The density of states near the Fermi level of 9 crystals of space group Pmmm is calculated one by one with PW91 (Quantum ESPRESSO 7.5) until one reaches 0.64 states/eV per atom within 0.01 states/eV per atom.

Earlier calculations give the following volume per atom for the candidates.

| candidate | volume per atom (Å³) |
|---|---|
| Ti3VSi4 | 14.27 |
| TiTaSi2 | 15.33 |
| CuPt3 | 14.83 |
| TiMoSi2 | 14.50 |
| TiVSi2 | 13.84 |
| Ta3Al5 | 16.42 |
| Ti3TaSi4 | 15.03 |
| TiNbSi2 | 15.36 |
| Ti3WSi4 | 14.72 |

For crystals of space group Pmmm, earlier results give a trend: where the volume per atom is larger, the density of states near the Fermi level is mostly lower. The choice of candidates follows this. First candidate: Ta3Al5. Density of states near the Fermi level: 0.51 states/eV per atom. Below target, so smaller volume per atom next: TiNbSi2, volume per atom 15.36 Å³, gives 0.58 states/eV per atom. Linear estimate: volume per atom about 14.45 Å³. Closest remaining candidate TiMoSi2 (14.50 Å³): 0.55 states/eV per atom. Against the heuristic: TiMoSi2 is further from the target. Volume per atom is not all that counts. Continuing. To bring the result up, Ti3VSi4 is calculated next, with a smaller volume per atom of 14.27 Å³. It gives 0.64 states/eV per atom. This is the crystal sought. Search closed.